Target density for NiSi2 (fluorite) and the biaxial strain in the (001) plane that gets there

Runs with PET-MAD-S 1.6 in UPET are used to pin down the biaxial strain in the (001) plane at which the density of NiSi2 (fluorite) equals 4.953 g/cm³, to within 0.010 g/cm³. For reference, the available settings are -1, 0, +1 and +2 %, and no others.

At 0 % the calculation returns 4.927 g/cm³.

-1 % was chosen next because stretching a crystal usually lowers its density and the last value was too low. It comes out at 4.981 g/cm³.

Search ends without a match. The target of 4.953 g/cm³ falls between the results for -1 % and 0 %, adjacent settings, and both miss by more than the tolerance. Best available: 0 %, giving 4.927 g/cm³. Linear interpolation puts the target at roughly -0.5 %.